This search looked for the pressure that brought the minimum direct gap of ScInN2 (R-3m) to 2.334 eV, with a tolerance of 0.020 eV, using PBE in the unnamed code. Calculations could be carried out only at 0, 2, 4, 6 and 8 GPa.

At 4 GPa, the first run gave 2.494 eV. Being too high, the first result alone did not indicate which way to move. A second run at 2 GPa gave 2.411 eV. A straight line through the last two runs reached the target at about 0.1 GPa. The nearest setting available was 0 GPa, which gave 2.325 eV. This was within the tolerance of the target, and the search ended after three runs.

The complete set of runs, in the order they were submitted, is given in the table that follows.

\begin{tabular}{lr}
\hline
pressure (GPa) & minimum direct gap (eV) \\
\hline
4 & 2.494 \\
2 & 2.411 \\
0 & 2.325 \\
\hline
\end{tabular}